**Finding the thickness of a film with (100) faces at which GaAlP2 (P-4m2) reaches a target minimum direct gap**

The aim of this part is to find the thickness of a film with (100) faces at which the minimum direct gap of GaAlP2 (P-4m2) reaches 1.244 eV, to within 0.020 eV, using LDA calculations in Quantum ESPRESSO. Only the settings 5.8, 9.6, 13.4 and 17.3 Å were available for the runs.

Starting at 17.3 Å, the calculation returns 1.445 eV. Run one used an end setting and came out too high. That leaves settings on one side only. Next is 13.4 Å, which gives 1.303 eV. The last step went in the right direction but not far enough, so the next run was made further on at 9.6 Å, which gives 1.243 eV. That is within the tolerance, so this run concluded the search.